At which biaxial strain in the (001) plane does Sc2InBiN4 (P4/mmm) reach an in-plane stress of −3.44 GPa, within 0.70 GPa? This is determined by calculations with PBEsol in VASP 6.6.1. Calculations are available only at -2, -1, +1 and +2 %.

At +1 %, the first calculation yields 3.31 GPa. Value so far: too high. Physically, more stretching needs more tensile stress. The search therefore moves to −2 %, with the result −8.18 GPa. The last two runs, joined by a straight line, give an estimate of −0.8 %. At −1 %, the nearest setting available, the result is −3.83 GPa. This is within the tolerance, and the search ends.